One at a time, 12 crystals that contain zinc are calculated with PBEsol in Quantum ESPRESSO until one shows an entropy at 298 K of 44.09 J/(K·mol of atoms), within 0.70 J/(K·mol of atoms).

Each candidate's mean atomic mass is known beforehand and appears in the table below.

| candidate | mean atomic mass (u) |
|---|---|
| MgZnAg2 (Heusler) | 76.4 |
| ZrZnCu2 (Heusler) | 70.9 |
| ZnCd3Te4 (P-43m) | 114.1 |
| ZrZnAg2 (Heusler) | 93.1 |
| CdZnS2 (P-4m2) | 60.5 |
| ZnS (wurtzite) | 48.7 |
| Zn2SO (P-4m2) | 44.7 |
| ZnBeS2 (P3m1) | 34.6 |
| MgZnTe2 (P-4m2) | 86.2 |
| ZnSe (wurtzite) | 72.2 |
| K2MgZnF6 (Fm-3m) | 28.2 |
| RbZnF3 (cubic perovskite) | 41.6 |

Since earlier results for crystals that contain zinc show a higher mean atomic mass mostly going with a higher entropy at 298 K, the candidates are chosen accordingly.

For Zn2SO, the first candidate, the result is 26.49 J/(K·mol of atoms). Next, because the value is too low, comes ZrZnAg2, whose mean atomic mass of 93.1 u is higher. Its result is 41.87 J/(K·mol of atoms). With the result below the target, ZnCd3Te4 is chosen for its higher mean atomic mass of 114.1 u. It gives 45.78 J/(K·mol of atoms). Taken together, the results so far and the rule guiding the search place the sought crystal at a mean atomic mass between 93.1 u and 114.1 u. None of the candidates not yet computed falls in that range, so the search closes after three runs without a match. The nearest value came from ZnCd3Te4, at 45.78 J/(K·mol of atoms).